### Choosing the biaxial strain in the (0001) plane to tune the minimum direct gap of GaAlN2 (P3m1)

At which biaxial strain in the (0001) plane does the minimum direct gap of GaAlN2 (P3m1) reach 3.402 eV, within 0.020 eV? Calculations with HSE06@PBE in GPAW answer this. The geometries come from an earlier PBE relaxation. The calculations are limited to 0, +1.2, +2.4 and +3.6 %.

A first calculation at 0 % yields 3.651 eV.

Since the first run was already at an end of the range and came out too high, all remaining settings lie on one side. +2.4 % is next and gives 3.407 eV.

That matches 3.402 eV within tolerance, so the search stops here, after two runs.